Adjusting biaxial strain in the (11-20) plane to reach a target volume per atom for LaCo5 (P6/mmm)

At which biaxial strain in the (11-20) plane does the volume per atom of LaCo5 (P6/mmm) come to 14.58 Å³ within 0.01 Å³? This was determined from a series of PET-OMat-S calculations performed with UPET. Runs are available at -0.8, 0, +0.8 and +1.6 % and at no other settings.

Starting at 0 %, we obtain 14.48 Å³. The current value is too low. As stretching a crystal usually gives it more volume, the appropriate next setting is +0.8 %, and this yields 14.50 Å³. The last step went in the right direction but not far enough, so the next run was made further on, at +1.6 %. It gives 14.58 Å³. This meets the target within the tolerance, and the search is therefore complete.